The aim is to find the biaxial strain in the (100) plane at which the minimum direct gap of Cu3BiS3 (P2_12_12_1) reaches 0.37 eV, to within 0.01 eV. The minimum direct gap is calculated with PBE in GPAW with local orbitals. Calculations are available only at the following settings: -3.6, -2.4, -1.2 and 0 %.

A first calculation at −2.4 % gives 0.42 eV. The value is too high. As a single run gives no direction, a second is made at −1.2 %, giving 0.51 eV.

The last two runs, joined by a straight line, point to about −3.1 %. The nearest setting that can be used is −3.6 %, giving 0.36 eV. As this falls within the tolerance, the search is complete.